## Tuning the density of CoNi2Si6 (I4/mmm) by biaxial strain in the (110) plane

To find the biaxial strain in the (110) plane that brings the density of CoNi2Si6 (I4/mmm) to 4.864 g/cm³ (within 0.004 g/cm³), a series of PBE calculations was run in the unnamed plane-wave code. Runs are available only at -1, -0.5, 0, +0.5 and +1 %.

A first calculation at 0 % returns 4.853 g/cm³. So far the value is too low, and stretching a crystal usually lowers its density. On that basis -0.5 % is next. Outcome: 4.874 g/cm³. Between -0.5 % and 0 %, which are adjacent settings, the results straddle the target of 4.864 g/cm³. Neither falls within tolerance, so the search stops with no setting found. -0.5 % comes closest with 4.874 g/cm³, and a straight line between the two results gives roughly -0.26 %.